The aim is to find the share of Ba replaced by Pb at which the mean nearest-neighbour distance of BaTe (rock salt) reaches 3.292 Å within 0.010 Å. Each run uses PBEsol in Quantum ESPRESSO 7.5. Only the settings 0, 25, 50, 75 and 100 % are available for calculation.

A first calculation at 25 % gives 3.421 Å.

This value is too high. One run does not show which way to move, so a second run is made at 75 %. It gives 3.292 Å.

This result matches the target of 3.292 Å within the tolerance. The search ends here, after two runs.